Which of these 13 films that contain oxygen comes to an electron affinity of 2.6 eV within 0.1 eV? Candidates are taken one at a time, with LDA calculations in GPAW. The band gap of each candidate is known from earlier calculations:

| candidate | crystal structure | film | band gap (eV) |
|---|---|---|---|
| HfO2(001) | rutile | 6.4 Å | 4.199 |
| LuOF(0001) | R-3m | 12.4 Å | 4.567 |
| SrCd2Sn3O9(0001) | – | 15 Å, Sr at the surface | 1.687 |
| ZrO2(100) | P4_2/nmc | 8.9 Å | 3.115 |
| MgO(110) | zinc blende | 8.0 Å | 2.862 |
| Sr2TiSnO6(100) | I4/m | 8.3 Å | 2.440 |
| ZnCdO2(11-20) | R3m | 5.0 Å | 1.016 |
| Na4Br2O(001) | I4/mmm | 21.8 Å | 2.127 |
| MgZnO2(010) | Cm | 8.1 Å | 2.114 |
| Ge3S2O4(101) | – | 7 Å, S at the surface | 1.038 |
| ScInCu2O4(010) | C2/m | 8.1 Å | 0.835 |
| Ge3Se2O4(101) | – | 7 Å, Se at the surface | 0.626 |
| Si2N2O(110) | Cmc2_1 | 4.7 Å | 3.396 |

The choice is steered by earlier results for films that contain oxygen, in which band gap and electron affinity mostly move in opposite directions, a larger band gap going with a smaller electron affinity.

A first run on LuOF(0001) returns an electron affinity of 2.3 eV.

Since that is too low, HfO2(001) is run next for its smaller band gap (4.199 eV). It gives 2.6 eV.

That is the one. Two runs in all.